Matching a wanted minimum direct gap within crystals that contain sulfur

The search covers 9 crystals that contain sulfur. Target: a minimum direct gap of 1.6 eV, within 0.1 eV. Each candidate is calculated in turn, with r2SCAN in the unnamed code. The mean atomic mass of all candidates is already at hand:

| candidate | structure | mean atomic mass (u) |
|---|---|---|
| Zn4TeSe2S | P3m1 | 72 |
| SnPb2S3 | Immm | 105 |
| K3PSe2S2 | Fmm2 | 46 |
| CdAg2GeSe2S2 | Fmm2 | 78 |
| BaSnS3 | P6_3/mmc | 70 |
| ScInS2 | P6_3/mmc | 56 |
| ZnS | P3m1 | 49 |
| BaS | zinc blende | 85 |
| Li2GeS3 | Cc | 30 |

Earlier results for crystals that contain sulfur show a trend. Those with a higher mean atomic mass mostly have a smaller minimum direct gap. This guides the choice.

The first candidate is SnPb2S3. Its minimum direct gap comes out at 0.2 eV. The value lies below the target. A candidate with a lower mean atomic mass is needed. CdAg2GeSe2S2, at 78 u, gives 0.5 eV. This undershoots. The search turns to ScInS2, whose mean atomic mass is lower at 56 u. The result is 1.6 eV. This is the crystal sought. The search ends after three runs.